Among 9 crystals that contain niobium, which one has a maximum zone-centre phonon frequency without LO shift of 762.34 cm⁻¹ to within 20.00 cm⁻¹? We calculate the maximum zone-centre phonon frequency without LO shift with PET-MAD-S 1.6 in UPET, taking one candidate at a time. For every candidate we already know the mean atomic mass, as given in the following table.

| candidate | structure | mean atomic mass (u) |
|---|---|---|
| Ta3Nb2 | I4/mmm | 145.73 |
| HfNbVN3 | I4mm | 60.73 |
| Nb5MoP3C3 | P3m1 | 57.45 |
| Zr3Nb2C5 | I4/mmm | 51.95 |
| TiNb2CN2 | I4/mmm | 45.62 |
| TaNb5Bi6 | Cm | 158.28 |
| Nb2V2CN3 | Cmmm | 42.72 |
| TaNbGe2 | P-6m2 | 104.78 |
| NbAl6W2 | C222 | 69.16 |

Among crystals that contain niobium, a higher mean atomic mass mostly goes with a lower maximum zone-centre phonon frequency without LO shift, as earlier results show. This tells us which candidates to try first.

The first candidate is HfNbVN3. Its maximum zone-centre phonon frequency without LO shift is 640.83 cm⁻¹.

The result lies below the target, and we therefore turn to a crystal with a lower mean atomic mass: Nb2V2CN3, whose mean atomic mass is 42.72 u. It gives 768.85 cm⁻¹.

Since the result falls within the tolerance, the search ends with this crystal.